Which share of Ga replaced by Al brings the volume per atom of Ga2InN3 (Cm) to 12.49 Å³? We accept anything within 0.04 Å³. To find out, we run PBE in VASP 6.6.1. The catch is that runs exist for 0, 25, 50, 75 and 100 % and for nothing in between.

We start at 0 %. The result is 13.12 Å³.

With the extreme setting yielding an excessive value in the first run, the remaining candidates all lie on a single side. The subsequent calculation at 50 % returns 12.70 Å³.

From a straight line through the last two runs, the target sits at roughly 75 %. Running at 75 %, the closest option, gives 12.49 Å³.

This is close enough to 12.49 Å³. We are done, after three runs.